Selecting from crystals that contain iron by quasiparticle mass enhancement

Which of 8 crystals that contain iron reaches a quasiparticle mass enhancement of 1.90, within 0.06? To answer this, the quasiparticle mass enhancement is computed with PBEsol+DMFT in w2dynamics for one candidate at a time. The structures used here were relaxed beforehand with PBEsol, a separate method from the one used for the properties. The calculations assume a paramagnet at 600 K. Each candidate's maximum instantaneous d-shell moment has been calculated before, and the table below summarizes these results.

```
candidate,structure,max. instantaneous moment of a d shell (μB)
Cr5Fe,Cmmm,2.0
FeCo,WC type,1.9
VFe3,Cu3Au type,1.9
Mn3FeRu12,Im-3m,2.5
Fe6Ge2C,P-62m,2.1
GaFe3,P6_3/mmc,2.2
MnFeB,P4/nbm,2.0
FeCo5,P-62m,2.2
```

For crystals that contain iron, a larger maximum instantaneous d-shell moment has mostly been found together with a larger quasiparticle mass enhancement in earlier results. The search uses this to decide which candidate to calculate next.

Beginning with FeCo5, the workflow obtains a quasiparticle mass enhancement of 2.14. With the last result too high, Fe6Ge2C is chosen next for its smaller maximum instantaneous d-shell moment of 2.1 μB. Its calculation gives 3.34. Contrary to the rule of thumb, Fe6Ge2C lands further from the target, so the maximum instantaneous d-shell moment cannot be the only factor. The search goes on. Since the result lies above the target, a crystal with a smaller maximum instantaneous d-shell moment is taken next: VFe3, at 1.9 μB, which gives 1.88. Since the result lies within the tolerance around the target of 1.90, this crystal is the one sought, and the search is complete.